The aim was a lattice parameter a of 3.941 Å for Al2AsP (P3m1), within 0.002 Å, by adjusting the pressure. All runs were PET-OMat-S calculations in UPET. We can run at 0, 0.5, 1, 1.5 and 2 GPa, but not at anything in between or beyond those.

I started at 0 GPa, which gave 3.968 Å. Because pressure usually shortens the lattice parameters, a value that is too high tells you which side of the range to search. I therefore went to 0.5 GPa and got 3.959 Å. Drawing a straight line through the last two results gives about 1.50 GPa for the target. The closest setting I could use was 1.5 GPa, and there the result was 3.942 Å. That falls within the tolerance, so no further runs were needed.